There are 12 candidates, all crystals of space group I4/mmm. The goal is a mean nearest-neighbour distance of 3.116 Å, with a tolerance of 0.030 Å. Calculations use PBEsol in VASP, one crystal at a time.

For every candidate, the mean atomic mass is already known:

```
candidate,mean atomic mass (u)
Ti2Nb2CN3,41.95
HoFe2Sn2,102.81
InAg3,109.61
Nb2Cr2C3,46.55
Zn2Sn3O5,56.69
Li2PbSb2O7,48.05
Sr2HfSe4,95.66
Ba3Sc2S6,63.11
In2AgSn2,114.99
CoPd2Si6,48.92
Mn3GaCo4,58.78
NbAl2Ni,51.39
```

For crystals of space group I4/mmm, mean atomic mass and mean nearest-neighbour distance tend to rise together. Earlier results show a higher mean atomic mass mostly paired with a larger mean nearest-neighbour distance. This steers the choice.

First up: Nb2Cr2C3, with a calculated mean nearest-neighbour distance of 2.045 Å.

The value lies below the target. A candidate with a higher mean atomic mass is needed. In2AgSn2, at 114.99 u, gives 3.115 Å.

The result matches 3.116 Å. This crystal is the answer.